**Screening crystals of space group P3m1 by bulk modulus**

Our aim was to identify, among 11 crystals of space group P3m1, a crystal with a bulk modulus of 89 GPa to within 4 GPa. Each candidate's bulk modulus was calculated in turn with LDA in the unnamed code. Previous calculations provide the volume per atom for all candidates, which are summarised in the table that follows.

| candidate | volume per atom (Å³) |
|---|---|
| ScGa2N3 | 11.94 |
| Zn5CdS6 | 19.39 |
| Hg6TeSe3S2 | 27.58 |
| ZrPI | 25.47 |
| Zn5CdTe6 | 27.89 |
| ZnCdO2 | 13.26 |
| ScInN2 | 14.11 |
| Si3GeSnC3 | 13.59 |
| Zn5CdSe6 | 22.44 |
| Al2AsP | 21.14 |
| Zn5CdO6 | 11.93 |

Within crystals of space group P3m1, earlier results show the volume per atom and the bulk modulus moving in opposite directions for the most part, with a larger volume per atom mostly meaning a lower bulk modulus, and this informed the order of the search.

We began with Zn5CdO6 and obtained a bulk modulus of 150 GPa.

The result was too high. We therefore chose a candidate with a larger volume per atom, Zn5CdS6 with 19.39 Å³, and obtained 82 GPa.

This is too low, so we turned next to a crystal with a smaller volume per atom, namely ScInN2, whose volume per atom is 14.11 Å³. It gave 88 GPa.

This is the crystal that was sought, so the search ended here after three runs.